## Adjusting pressure to reach a target density in KHgCl3 (cubic perovskite)

The question is at which pressure the density of KHgCl3 (cubic perovskite) reaches 4.125 g/cm³, within 0.010 g/cm³. We answer it with r2SCAN calculations in VASP. For this question, the choice is limited to 0, 0.5, 1 and 2 GPa, since those are the only settings at which runs are possible.

At 0 GPa, the result is 3.914 g/cm³. At this point the result is too low. It is known that pressure raises the density. Following that, the next run uses 1 GPa, and the value there is 4.022 g/cm³.

From a linear estimate through the last two points, the target should be reached at roughly 1.95 GPa. Running at the nearest setting, 2 GPa, gives 4.121 g/cm³. That meets the target within the tolerance, which ends the search after three runs.